# Screening films with (110) faces for a chosen surface energy

The question is which of 8 films with (110) faces has a surface energy of 2.52 J/m², within 0.09 J/m². The surface energy is calculated for one candidate at a time with PET-MAD-S 1.6 in UPET.

The candidates and their mean nearest-neighbour distances, as obtained in earlier calculations, are as follows:

```
candidate      crystal structure    film  mean nearest-neighbour distance (Å)
BeSnAs2(110)               I-42d   4.0 Å                                 2.29
GaAlN2(110)               P4/mmm   4.1 Å                                 2.02
Ta(110)                      bcc  13.9 Å                                 2.79
NaBi(110)                 P4/mmm  19.2 Å                                 3.29
Rb2BrCl(110)              P4/mmm   8.7 Å                                 3.41
Pb5Te4Se(110)             I4/mmm  12.8 Å                                 3.01
TaC(110)             zinc blende  11.9 Å                                 2.05
GaAs(110)            zinc blende   8.1 Å                                 2.43
```

The choice of candidates is guided by earlier results for films with (110) faces, in which a larger mean nearest-neighbour distance has mostly gone together with a lower surface energy.

Pb5Te4Se(110) was calculated first and gives a surface energy of 0.17 J/m². The result is too low, so a crystal whose mean nearest-neighbour distance is smaller comes next. That is TaC(110) (2.05 Å), which gives 2.49 J/m². This is the crystal we were looking for, so the search stops here.